At which biaxial strain in the (100) plane does the in-plane stress of NbWN2Cl2 (Cm) come to -11.16 GPa, to within 1.00 GPa? This question is addressed through vdW-DF-C09 calculations carried out in SIESTA 5.4.2. The runs are restricted to -2.4, -1.2, +1.2 and +2.4 %, and no other settings are available.

The initial run was made at +1.2 % and produced 4.44 GPa. Because more stretching needs more tensile stress, a value that is too high indicates which side of the range to pursue. The run at -2.4 % was chosen on that basis and yields -10.69 GPa. The search is therefore complete, having required two runs in total.